To find which of 11 films that contain indium reaches an electron affinity of 4.08 eV (within 0.07 eV), I ran WC in SIESTA 5.4.2 on one candidate after another.

Earlier calculations give the band gap of each candidate, listed in the table below.

\begin{tabular}{lrrr}
\hline
candidate & crystal structure & film & band gap (eV) \\
\hline
GaIn2P3(100) & I-4m2 & 6.1 Å & 0.381 \\
In2PN(11-20) & P3m1 & 5.8 Å & 0.654 \\
AlInAs2(11-20) & R3m & 8.4 Å & 1.204 \\
InBP2(11-20) & R3m & 7.4 Å & 0.606 \\
AlInSbN3(100) & – & 10 Å, Sb at the surface & 1.920 \\
AlGaInN3(100) & – & 10 Å, Ga at the surface & 1.099 \\
GaInAsP(11-20) & R3m & 8.1 Å & 1.213 \\
AgInTe2(11-20) & R3m & 9.3 Å & 0.698 \\
ScAlInN3(100) & – & 10 Å, Sc at the surface & 1.637 \\
In2O3(0001) & R-3c & 7.3 Å & 1.715 \\
AlInSbN(11-20) & P3m1 & 3.9 Å & 1.506 \\
\hline
\end{tabular}

Among films that contain indium, a larger band gap has mostly gone with a smaller electron affinity in earlier results. I relied on that when picking candidates.

I started with AlGaInN3(100), which gives 4.48 eV.

This is too high, so a crystal with a larger band gap is next: GaInAsP(11-20), with 1.213 eV. It gives 3.82 eV.

Linearly, the last two results point to a band gap of about 1.168 eV. The nearest remaining crystal is AlInAs2(11-20) with 1.204 eV. It comes out at 3.91 eV.

So the search ends without a result this time. Given what I've computed and the rule I followed, a band gap between 1.099 eV and 1.204 eV is what I'd need, but there's no untried candidate left in that range. The value that came closest was that of AlInAs2(11-20), 3.91 eV, and that was after three runs.